Sought: the pressure that gives GeO2 (rutile) a mean nearest-neighbour distance of 1.872 Å, within 0.001 Å. All runs were made with PBEsol in VASP. No settings other than 0, 3, 6, 9 and 12 GPa were considered in the calculations.

At 0 GPa, the first run yields 1.885 Å. The next run used 3 GPa, which gave 1.881 Å. This setting was chosen on the side indicated by physics, since pressure usually brings the atoms closer together and the preceding value was too high. The last two runs, joined by a straight line, place the target at about 9.7 GPa. At 9 GPa, the nearest setting available, 1.871 Å is obtained. The target 1.872 Å is thereby reached within the tolerance, and no further runs were made.